Out of 16 crystals that contain tellurium, which one has a transverse speed of sound of 3.129 km/s within 0.100 km/s? Candidates are calculated one at a time with MACE-MPA-0 in MACE to answer this. Each candidate comes with a known mean atomic mass, listed here.

| candidate | structure | mean atomic mass (u) |
|---|---|---|
| Zn6TeS5 | P3m1 | 56.7 |
| Pb2TeS | P4/mmm | 143.5 |
| Sn5Te2Se3 | R-3m | 108.6 |
| Pt3SnTe8 | P-3m1 | 143.7 |
| Al2TeC | I-42d | 48.4 |
| HgTe | zinc blende | 164.1 |
| Zn2AlCuTe4 | I-42m | 91.5 |
| MoTe2O9 | Cmmm | 41.3 |
| Al4GeSb2Te | I-42m | 69.0 |
| CuBiTe2 | Pnma | 131.9 |
| LiTaTeO6 | Imma | 45.7 |
| MgTeO | R3 | 56.0 |
| Zn4Cd2TeSe2S3 | Cm | 72.3 |
| GaTe | rock salt | 98.7 |
| ZnCd4Te5 | Imm2 | 115.3 |
| DyTlTeSe | R3m | 143.4 |

In earlier results for crystals that contain tellurium, those with a higher mean atomic mass have mostly had a lower transverse speed of sound, and this guides the choice here.

First up is Zn4Cd2TeSe2S3, with a result of 2.014 km/s. That is too low, so the next candidate should have a mean atomic mass that is lower: MoTe2O9, with 41.3 u. It gives 4.483 km/s. From a straight line through the last two points, the target should lie at a mean atomic mass of around 58.3 u. Zn6TeS5, at 56.7 u, is the closest of those left and gives 2.445 km/s. Drawing a straight line through the two most recent results suggests a mean atomic mass near 51.5 u, so the next candidate is Al2TeC, with 48.4 u, which yields 3.133 km/s. This is the crystal we were looking for, so the search stops here.